I was looking for one among 15 crystals of space group Pbam with a band gap of 1.81 eV, to within 0.10 eV. Each candidate was calculated in turn in GPAW using r2SCAN. For every candidate the mean atomic mass was already available, as listed below.

```
candidate	mean atomic mass (u)
V2O5	26
Ta2S5	75
Nb2Pd3Te8	117
Ca2GeO4	31
Ca5Ga2As6	61
Cd2PbO4	71
Ca2HfO4	46
Nb2Pd3Se8	87
Ca2SnO4	38
Zn2SnO4	45
Ti3Rh5	82
Zn2SiO4	32
Ta2O5	63
Sr2PbO4	64
Nb2Pd3S8	59
```

I relied on a trend seen in earlier results for crystals of space group Pbam: a higher mean atomic mass mostly came with a smaller band gap. The search began with Ca2SnO4, for which I got 3.49 eV. Too high, so I moved to a higher mean atomic mass and tried Sr2PbO4, whose mean atomic mass is 64 u. The result was 1.86 eV. With this crystal inside the tolerance, the search was complete after two runs.